The aim is to find, among 8 films that contain chromium, a crystal whose electron affinity is 4.4 eV to within 0.1 eV. Each candidate is calculated in turn with PBEsol using VASP 6.6.1. Here are the values of mean nearest-neighbour distance for the candidates, all from earlier calculations:

| candidate | crystal structure | film | mean nearest-neighbour distance (Å) |
|---|---|---|---|
| TaCrO4(010) | Cmmm | 6.6 Å | 1.917 |
| NaCrS2(11-20) | R-3m | 7.1 Å | 2.413 |
| CrO2(001) | P4_2/mnm | 5.8 Å | 1.755 |
| NbCrO4(100) | I-4m2 | 7.7 Å | 1.896 |
| CrAgS2(11-20) | R3m | 6.9 Å | 2.309 |
| CrAgTeSe(11-20) | R3m | 6.5 Å | 2.440 |
| CrCdSe2(11-20) | R3m | 4.2 Å | 2.482 |
| LiCrPBr(11-20) | P3m1 | 5.3 Å | 2.348 |

Earlier results for films that contain chromium show that those with a larger mean nearest-neighbour distance mostly have a smaller electron affinity, which helps guide the choice of the next candidate.

The search begins with NaCrS2(11-20), for which the electron affinity is 3.9 eV. The value falls short, so the next choice is CrAgS2(11-20), whose mean nearest-neighbour distance of 2.309 Å is smaller. Its result is 4.7 eV. Drawing a straight line through the two most recent results suggests a mean nearest-neighbour distance near 2.348 Å, so the next candidate is LiCrPBr(11-20), with 2.348 Å, which yields 4.4 eV. This crystal fits the requirement, so no further candidates need to be checked.